# Finding a crystal with a given mean nearest-neighbour distance among crystals that contain niobium

It was to be found which of 14 crystals that contain niobium reaches a mean nearest-neighbour distance of 1.9064 Å, within 0.0300 Å. For this, the candidates were calculated one at a time with r2SCAN, using the unnamed code.

Below, each candidate is given with its mean atomic mass, which was known in advance.

```
candidate           mean atomic mass (u)
Nb6Si2CO3 (C2)                      56.1
NbGa2SbO8 (Cm)                      40.2
Ba3CaNb2O9 (P-3m1)                  52.1
HfNbMo2N4 (P4/mmm)                  64.9
Nb2MoO8 (Cmm2)                      37.3
Nb4CN3 (Fmm2)                       53.2
NbV2Si6 (C222)                      40.4
NbAlCu2 (P4/mmm)                    61.7
ZrNb3CN3 (Amm2)                     53.0
Ta5NbN6 (Cm)                        90.1
LaNbSe4 (I4_1/a)                    91.3
Nb2Fe3Mo (R-3m)                     74.9
Nb6BC3 (Amm2)                       60.4
LiLaNb2O7 (I-4m2)                   40.3
```

The candidates were chosen with the help of earlier results for crystals that contain niobium, in which a higher mean atomic mass mostly goes together with a larger mean nearest-neighbour distance.

1. First, Nb4CN3 was calculated, with a result of 2.2254 Å.
2. Too high a result was obtained, and the next candidate, Nb2MoO8, was picked for its lower mean atomic mass of 37.3 u. Its result is 1.8391 Å.
3. From a straight line through the last two results, a mean atomic mass of about 40.1 u would be needed. NbGa2SbO8, with 40.2 u, is the closest of those left and gave 1.8928 Å.

This agrees with the target of 1.9064 Å within the tolerance, and the search was concluded with this crystal. In total, three runs were made.